Screening films that contain cadmium for a target band gap

Out of 13 films that contain cadmium, we want the one with a band gap of 1.9 eV, within 0.1 eV. Calculations use PBEsol in VASP 6.6.1 and treat one candidate at a time.

Before starting, it helps to collect what earlier calculations tell us about the mean nearest-neighbour distance of each candidate:

| candidate | crystal structure | film | mean nearest-neighbour distance (Å) |
|---|---|---|---|
| CdSe2O5(001) | C2/c | 13.1 Å | 1.777 |
| ZnBeCdSe3(11-20) | P3m1 | 4.0 Å | 2.295 |
| Sr5Al3Ga5Cd2(11-20) | – | 11 Å, Cd at the surface | 2.821 |
| ZnCdTe2(11-20) | R3m | 4.4 Å | 2.612 |
| MgZn3CdS5(11-20) | R3m | 5.8 Å | 2.303 |
| CdSeO4(100) | Pmn2_1 | 9.9 Å | 1.760 |
| Mg2ZnCdO4(110) | P4mm | 6.6 Å | 2.100 |
| Mg15Cd2Ag3(0001) | – | 12 Å, Cd at the surface | 3.006 |
| Cd4HgSe4S(11-20) | R3m | 8.6 Å | 2.559 |
| LiCdAg2(110) | Heusler | 6.9 Å | 2.721 |
| Cd5Se2S3(100) | I-4m2 | 4.2 Å | 2.485 |
| CdS(11-20) | wurtzite | 8.2 Å | 2.470 |
| CdTe(110) | zinc blende | 9.1 Å | 2.769 |

Previous results for films that contain cadmium indicate that the band gap is mostly smaller when the mean nearest-neighbour distance is larger. That helps us choose among the candidates.

Starting with MgZn3CdS5(11-20), we find a band gap of 2.5 eV.

The value exceeds the target. Next is Cd5Se2S3(100), with a larger mean nearest-neighbour distance, namely 2.485 Å. The calculation gives 1.9 eV.

We have found the crystal we were looking for, after two runs.